At which strain along [001] under uniaxial stress does the volume per atom of Cs2RbI3 (I4/mmm) come to 54.6 Å³, within 0.1 Å³? The question was answered with MACE-MPA-0+D3(BJ) calculations carried out in MACE 0.3.16. Runs are available at -1.5, 0, +1.5 and +3 % and at no other settings, which means the setting in question can only be one of these.

The first run, at 0 %, gives 53.3 Å³. It is known that stretching a crystal usually gives it more volume. With the current value too low, this pointed the search toward +1.5 %, and the run there gave 54.0 Å³. A linear estimate from the last two results places the target near +2.8 %. The closest setting available is +3 %, where the value is 54.6 Å³. This lies within the tolerance, so the search ends here after three runs.